Finding the pressure that gives K4NaCl5 (I4/m) a chosen maximum zone-centre phonon frequency without LO shift

At which pressure does the maximum zone-centre phonon frequency without LO shift of K4NaCl5 (I4/m) come to 192 cm⁻¹? The tolerance is 4 cm⁻¹. To answer this, I ran PBE calculations in VASP. Runs are possible only at the following settings: 0, 2, 4 and 8 GPa.

I started at 0 GPa. This gives 160 cm⁻¹. The first result, taken at the outermost setting, was under the target. The search can only move one way from there, so 4 GPa followed, giving 213 cm⁻¹. I drew a straight line through the last two results. It meets the target at about 2.4 GPa. The nearest setting is 2 GPa, which gives 190 cm⁻¹. This result is within the tolerance of the target. The search ends here.

All runs are collected in the following table. They appear in the order in which they were done.

| pressure (GPa) | max. phonon at Γ, no LO shift (cm⁻¹) |
|---|---|
| 0 | 160 |
| 4 | 213 |
| 2 | 190 |